Choosing the biaxial strain in the (001) plane for a wanted mean nearest-neighbour distance of BaSrZr2O6 (P4/mmm)

The mean nearest-neighbour distance of BaSrZr2O6 (P4/mmm) should come to 2.257 Å, within 0.001 Å. Runs with rigid-ion Morse in LAMMPS 22 Jul 2025 search for the biaxial strain in the (001) plane that gives it. Runs are possible only at -0.75, 0, +0.75 and +1.5 %.

The search starts at -0.75 %, which gives 2.249 Å. Because stretching a crystal usually moves its atoms apart, a value that is too low points to 0 % as the next setting. It gives 2.257 Å. That is close enough to the target of 2.257 Å, and the search stops after two runs.